Search over strain along [100] under uniaxial stress for MgVO2 (C2/m). Target volume per atom: 9.62 Å³ within 0.01 Å³. Each run is an LC-ωPBE calculation in the unnamed plane-wave code. Calculations can be done for -1, 0, +1 and +2 % and for no other settings.

Run 1, at -1 %: 9.57 Å³. Stretching a crystal usually gives it more volume. The value so far is too low. So 0 % is tried next. It gives 9.62 Å³. This is within the tolerance. The search ends here.